### Which biaxial strain in the (0001) plane gives CsGeCl3 (R3m) the wanted band gap

For CsGeCl3 (R3m), we vary the biaxial strain in the (0001) plane and calculate the band gap with PBE in FLEUR until it meets 2.21 eV, within 0.01 eV. For this question, the workflow performs runs at -1.5, -0.75, 0, +0.75 and +1.5 % and at no intermediate setting.

At 0 %, the first calculation yields 2.09 eV.

The value lies below the target. A single run gives no direction, so we try +0.75 % next and obtain 2.15 eV.

A linear estimate from the last two runs puts the target near +1.50 %. We run at +1.5 %, the closest available setting, and obtain 2.21 eV.

This lies within the tolerance of the target, so the search ends here.